# On the choice of share of Al replaced by Ga for a given volume per atom of MgAl2O4 (R3m)

This search seeks the share of Al replaced by Ga for which MgAl2O4 (R3m) has a volume per atom of 9.880 Å³, with a tolerance of 0.040 Å³. Each run is a PBEsol calculation performed in VASP. Calculations are available only at the following settings: 0, 25, 50, 75 and 100 %.

A first calculation is made at 0 % and returns 9.452 Å³. The first run used the extreme setting, and the value it gave is too low. Only settings on one side of the range remain, so 25 % is tried next. It gives 9.683 Å³.

Drawing a straight line through the two most recent points, one expects the target at roughly 46 %. The run at 50 %, the nearest available setting, gives 9.864 Å³. The target of 9.880 Å³ is thereby met within the tolerance, and the search stops here.